## Searching among crystals of space group C2/m that contain oxygen for a given Debye temperature

Which of 13 crystals of space group C2/m that contain oxygen has a Debye temperature of 154.2 K, to within 20.0 K? We calculate the Debye temperature with r2SCAN in the unnamed plane-wave code, one candidate at a time.

For every candidate the mean atomic mass is known beforehand, and we list it below.

| candidate | mean atomic mass (u) |
|---|---|
| BaMg2Hg3O6 | 73.64 |
| MgTa2O6 | 53.58 |
| LaInCu2O4 | 55.60 |
| GdGa3O6 | 46.24 |
| Li3Ag5O4 | 52.01 |
| Cs2CuAuO2 | 93.06 |
| ScIn2Cu3O6 | 46.77 |
| Sr4GeSnO8 | 47.84 |
| Mg2CdHg3O6 | 71.57 |
| Tl2CuAuO2 | 116.88 |
| Rb2CuAuO2 | 77.24 |
| CaMg2Hg3O6 | 65.54 |
| Ti3GeO8 | 28.69 |

A useful guide comes from earlier results for crystals of space group C2/m that contain oxygen. Those with a higher mean atomic mass mostly have a lower Debye temperature, so we pick candidates with this in mind.

The search opens with Mg2CdHg3O6. Its Debye temperature is 232.8 K. Since we are above the target, we choose a crystal with a higher mean atomic mass. BaMg2Hg3O6, at 73.64 u, gives 246.1 K. Here the rule of thumb fails: the result for BaMg2Hg3O6 moved away from the target. The mean atomic mass alone does not fix the outcome, and we keep searching. Since we are above the target, we choose a crystal with a higher mean atomic mass. Cs2CuAuO2, at 93.06 u, gives 118.6 K. A linear estimate from the last two results points to a mean atomic mass of about 87.64 u. Of those left, Rb2CuAuO2 is nearest at 77.24 u. It gives 140.2 K. This crystal meets the requirement, which completes the search.